Using optB88-vdW in SIESTA, we search for the biaxial strain in the (100) plane at which the density of HfTiN (Cmmm) equals 9.793 g/cm³ within 0.020 g/cm³. Calculations can be run at -3, -2, -1 and 0 % and at no other settings.

The first result, at 0 %, is 9.526 g/cm³. So far the result is too low, and stretching a crystal usually lowers its density. The search therefore moves to -1 %, giving 9.662 g/cm³. By a straight line through the last two points, the target lies near -2.0 %. At -2 %, the closest available, the result is 9.802 g/cm³. This is within tolerance of the target, so the search ends.